This search looks among 15 crystals with the rutile structure for one whose band gap equals 7.1 eV, within 0.2 eV. Candidates are calculated one after the other with HSE06 in the unnamed code. The crystal structures used here were relaxed beforehand with PBE.

The mean atomic mass of each candidate is already known and is listed below.

```
candidate  mean atomic mass (u)
RuO2                         44
TaO2                         71
NbO2                         42
SnI2                        124
SiO2                         20
GeI2                        109
PbI2                        154
PdF2                         48
NiF2                         32
GeO2                         35
MnF2                         31
SnO2                         50
WO2                          72
FeF2                         31
IrO2                         75
```

Among crystals with the rutile structure, a higher mean atomic mass has mostly gone with a smaller band gap in earlier results. This trend guides the choice of candidates.

The first candidate is MnF2, with a calculated band gap of 4.9 eV. The last result falls short of the target, so SiO2 is calculated next, with a lower mean atomic mass of 20 u. It gives 7.1 eV. That meets the target of 7.1 eV within the tolerance, and the search stops after two runs.